For ScInN2 (R-3m), the share of In replaced by Ga giving a density of 6.0 g/cm³ (within 0.1 g/cm³) is determined by PET-OMAD-S calculations in UPET. Results can be obtained for 0, 33.3, 66.7 and 100 %, but not for intermediate or other settings.

At 33.3 %, the first run yields 6.3 g/cm³. This is too high, and one run does not show which way to go. A second run at 0 % gives 6.6 g/cm³. A straight line through the two latest results meets the target near 67 %, so 66.7 % is run next. It gives 6.0 g/cm³. With the target of 6.0 g/cm³ met within tolerance, no further run is needed. The search took three runs.